Using UPET with PET-MAD-S 1.6, a series of runs for Lu2ScGaO6 (P-6m2) was made to locate the strain along [1-100] under uniaxial stress that gives a density of 7.48 g/cm³ to within 0.01 g/cm³. At 0, +1.5, +3 and +4.5 %, and at no other setting, runs could be performed.

The search begins at +4.5 %, where the result is 7.36 g/cm³. So far the result is too low, and stretching a crystal usually lowers its density. The search therefore moves to +1.5 %, where the value is 7.44 g/cm³. Next, 0 % is chosen as the available setting nearest to 0.0 %, where a straight line through the last two results meets the target. It gives 7.48 g/cm³. With this value inside the tolerance, the search is complete.